# Finding a set maximum lasting d-shell moment among crystals that contain copper

Question: which of 12 crystals that contain copper has a maximum lasting d-shell moment of 3.382 μB, within 0.070 μB? The maximum lasting d-shell moment is calculated with PBEsol+DMFT in w2dynamics, one candidate at a time. Structures were relaxed with r2SCAN before these calculations. The calculations assume a paramagnet at 600 K.

Earlier calculations give the maximum instantaneous d-shell moment of each candidate:

\begin{tabular}{lr}
\hline
candidate & max. instantaneous moment of a d shell (μB) \\
\hline
Co3CuPd4O8 (R-3m) & 1.8 \\
NiCu3Se2S2 (Cmm2) & 1.1 \\
GaCu2AgSe4 (I-42m) & 0.3 \\
CuO (P4\_2/mmc) & 0.9 \\
Al2Ni2CuAg5 (Pm) & 1.0 \\
MnAlCu2 (Heusler) & 3.5 \\
NiCu2 (Cmcm) & 1.0 \\
Al2CuRu (Cmme) & 1.4 \\
YCuO3 (cubic perovskite) & 1.0 \\
CoCu8 (I4/mmm) & 1.7 \\
Co4CuPt3O8 (R-3m) & 1.0 \\
AlNiCu2 (P4/mmm) & 0.9 \\
\hline
\end{tabular}

For crystals that contain copper, maximum instantaneous d-shell moment and maximum lasting d-shell moment mostly rise together: a larger maximum instantaneous d-shell moment, a larger maximum lasting d-shell moment. This guides which candidate comes next.

The first candidate is CuO. Its maximum lasting d-shell moment is 0.830 μB. Too low. Next is a crystal with a larger maximum instantaneous d-shell moment, Co3CuPd4O8 at 1.8 μB. Result: 1.756 μB. A straight line through the last two points meets the target near a maximum instantaneous d-shell moment of 3.4 μB. Among those left, MnAlCu2 is nearest with 3.5 μB. Its result is 3.338 μB. That matches 3.382 μB. Search done after three runs.